In this section, 11 crystals that contain oxygen were searched for one with a volume per atom of 14.08 Å³ to within 0.30 Å³. The runs were made one after another with r2SCAN in VASP 6.6.1. Already known for all candidates was the mean atomic mass, as shown in the following table.

| candidate | mean atomic mass (u) |
|---|---|
| HfSnSO2 (P4/mmm) | 72 |
| Sr3Sc2ZrO9 (P-3m1) | 39 |
| FeNi2O4 (spinel) | 34 |
| Sr2SiGeO6 (Pmma) | 37 |
| YAlO3 (cubic perovskite) | 33 |
| Mg3ScAl3In2O12 (Cm) | 30 |
| Ba3CaRu2O9 (P-3m1) | 53 |
| TiGeO3 (P4mm) | 34 |
| TiSi2GeO8 (Imm2) | 25 |
| TiNbV2O8 (Cmmm) | 31 |
| TaNbO5 (Cmmm) | 51 |

In choosing among the candidates, use was made of earlier results for crystals that contain oxygen: those with a higher mean atomic mass had mostly shown a larger volume per atom. For Sr2SiGeO6, the first candidate, the volume per atom was 10.43 Å³. As the value was below the target, Ba3CaRu2O9 was calculated next, having a higher mean atomic mass, 53 u. It gave 13.82 Å³. This crystal matched the target, and the search was complete after two runs.